At which pressure would the mean nearest-neighbour distance of GeBi2Te2Se2 (R-3m) come to 2.8847 Å, within 0.0030 Å? We answered this with r2SCAN runs in VASP 6.6.1. The search was limited to the settings for which runs were possible, namely 0, 2, 4 and 6 GPa.

Starting at 0 GPa, we obtained 2.9046 Å.

So far the value had been too high. As pressure usually brings the atoms closer together, the search continued at 4 GPa, where the result was 2.8678 Å.

Following a straight line through the previous two runs to about 2.2 GPa, we ran at the nearest setting, 2 GPa, and obtained 2.8859 Å.

This met the target of 2.8847 Å within the tolerance after three runs in total.

The table below lists all runs described above, in the order in which they were made.

```
pressure (GPa),mean nearest-neighbour distance (Å)
0,2.9046
4,2.8678
2,2.8859
```